# Identification of a crystal with a prescribed elastic constant C11 among crystals of space group I-4

Calculations with MACE-MPA-0 in MACE are used to find, among 10 crystals of space group I-4, a crystal whose elastic constant C11 equals 401 GPa to within 10 GPa. Only one candidate is calculated at a time.

The candidates are listed below together with their formation energy, taken from earlier calculations.

```
candidate    formation energy (eV/atom)
Al4AsP3O16                       -2.667
AlPS4                            -0.555
Zr2HfSiO8                        -3.395
ZrNbSi2O8                        -2.925
AlCuHg2Se4                       -0.425
Be2GeSnSb4                        0.044
LiAgB2O4                         -1.930
ZnAlGaSe4                        -0.753
HfSnTe4                          -0.298
ZrHfSiGeSe8                      -0.648
```

The choice of the next candidate was guided by earlier results for crystals of space group I-4, according to which the elastic constant C11 mostly falls as the formation energy rises.

1. Starting with Be2GeSnSb4, a value of 78 GPa is obtained.
2. As the value falls short of the target, a candidate with a lower formation energy is chosen, namely ZrNbSi2O8 (-2.925 eV/atom), which yields 397 GPa.

As this value lies within the tolerance of the target, the search among the crystals was concluded with this candidate.